The task is to find the share of Al replaced by Sc at which the lattice parameter c of Al3GaO6 (R3) reaches 13.3873 Å, within 0.0500 Å. PBE calculations in VASP provide the answer. We can run calculations only at 0, 33.3, 66.7 and 100 %.

At 33.3 %, the first run yields 13.5025 Å. Too high. Since one point does not fix the direction, a second run at 100 % follows and yields 14.1893 Å.

The change goes the wrong way. The next run, at 0 % on the other side, gives 13.2446 Å. This search ends without a qualifying setting. The neighbouring settings 0 % and 33.3 % bracket the target of 13.3873 Å, and neither falls within the tolerance. The closest result belongs to 33.3 %, at 13.5025 Å. Linear interpolation between the two results gives about 18 % for the target.